Among 11 crystals that contain selenium, one with a shear modulus of 28.01 GPa, within 0.50 GPa, was sought. Candidates were calculated one after another with Stillinger-Weber, using LAMMPS 22 Jul 2025. Below, each candidate is listed with its volume per atom, taken from earlier calculations.

| candidate | volume per atom (Å³) |
|---|---|
| Zn3Cd3Te2Se2S2 (Pm) | 26.0 |
| ZnHg4Se5 (R3m) | 26.9 |
| CdHg3Te3Se (Pmm2) | 32.2 |
| Zn3Cd3Te4SeS (Pm) | 28.4 |
| Cd4HgTe4Se (R3m) | 32.6 |
| ZnCd2HgSe4 (Pm) | 26.5 |
| Cd5TeSe4 (Imm2) | 28.9 |
| Zn4Te3Se (Pmm2) | 26.9 |
| Zn3Hg5Se4S4 (Cm) | 24.5 |
| Hg6TeSeS4 (P3m1) | 26.8 |
| Cd4SeS3 (P3m1) | 25.5 |

The search was guided by a trend seen earlier for crystals that contain selenium: where the volume per atom was larger, the shear modulus was mostly lower. For the first candidate, Zn3Cd3Te4SeS, the result was 25.23 GPa. Too low. The search moved to a smaller volume per atom and chose ZnHg4Se5, at 26.9 Å³, which gave 19.85 GPa. The result for ZnHg4Se5 moved away from the target, against the rule of thumb, so the volume per atom was not all that counted. Since the value fell short of the target, the next candidate was Cd4SeS3, with a smaller volume per atom of 25.5 Å³. Its result was 38.64 GPa. The straight line through the last two points reached the target at a volume per atom near 26.3 Å³. The next candidate was therefore ZnCd2HgSe4, whose volume per atom is 26.5 Å³. It gave 27.53 GPa. This was the crystal sought, and the search ended after four runs.